At which pressure does CsBr (CsCl type) have a bulk modulus of 27 GPa? A deviation of up to 2 GPa is accepted. The search uses PBEsol calculations run in VASP. Only the settings 0, 2, 4 and 8 GPa are available for runs.

At 0 GPa, the first run gives 16 GPa. Step one took the extreme setting. The value came out too low. This leaves settings on a single side. 4 GPa is chosen next. The result is 35 GPa. Drawing a straight line through the last two runs puts the target at about 2.3 GPa. The run is made at 2 GPa, as close as possible. It gives 26 GPa. The target of 27 GPa is met within the tolerance. The search stops here.